### Solution sheet: strain along [100] under uniaxial stress and the density of ThFe2Si2 (I4/mmm)

Task: find the strain along [100] under uniaxial stress at which ThFe2Si2 (I4/mmm) has a density of 8.658 g/cm³, within 0.006 g/cm³. The runs use r2SCAN in the unnamed code. Runs are possible only at -3.6, -2.4, -1.2 and 0 %.

Start at 0 %. The result is 8.538 g/cm³. The value so far is too low. We know that stretching a crystal usually lowers its density. So the next setting is -2.4 %. It gives 8.615 g/cm³. A linear estimate from the last two runs gives about -3.7 %. The closest setting we can use is -3.6 %. The result is 8.655 g/cm³. The result is close enough to 8.658 g/cm³. The search ends after three runs.